To find the biaxial strain in the (001) plane at which FeNi (P4/mmm) has a volume per atom of 11.35 Å³ (within 0.02 Å³), I ran a series of PET-OMat-S calculations in UPET. The available settings are limited to -1.5, -0.75, 0, +0.75 and +1.5 %, so the answer has to be taken from among these.

At +0.75 %, the calculation gives 11.27 Å³. At this point the result is too low. It is known that stretching a crystal usually gives it more volume, so the search moves to +1.5 %. This gives 11.35 Å³. This lies within the tolerance, so the search ends here.